## Searching crystals of space group P3m1 for a target density

Which of 14 crystals of space group P3m1 has a density of 4.5 g/cm³, within 0.2 g/cm³? This is found by calculations with AM05 in VASP, one candidate at a time. For each candidate, the mean atomic mass is known in advance. The values are as follows.

<table>
<tr><th>candidate</th><th>mean atomic mass (u)</th></tr>
<tr><td>CsLiSO</td><td>47</td></tr>
<tr><td>Al4GaBN6</td><td>23</td></tr>
<tr><td>MgZnSe2</td><td>62</td></tr>
<tr><td>Ga3AsP2</td><td>58</td></tr>
<tr><td>In3AsP2</td><td>80</td></tr>
<tr><td>Al3CuPt</td><td>68</td></tr>
<tr><td>CoPd3Te2S2</td><td>87</td></tr>
<tr><td>GaBPN</td><td>31</td></tr>
<tr><td>ScAlBN3</td><td>21</td></tr>
<tr><td>Si2Ge2PbC</td><td>70</td></tr>
<tr><td>Cd6SeS5</td><td>76</td></tr>
<tr><td>MgHgO2</td><td>64</td></tr>
<tr><td>In2CO</td><td>64</td></tr>
<tr><td>Al3AsP2</td><td>36</td></tr>
</table>

Earlier results for crystals of space group P3m1 show that those with a higher mean atomic mass mostly have a higher density. This is used to guide the choice.

1. First, Al4GaBN6 is calculated. The result is 3.8 g/cm³.
2. The value is too low. The next candidate, GaBPN, has a higher mean atomic mass (31 u). For it, 4.5 g/cm³ is obtained.

The target of 4.5 g/cm³ is met by this crystal. The search stops here.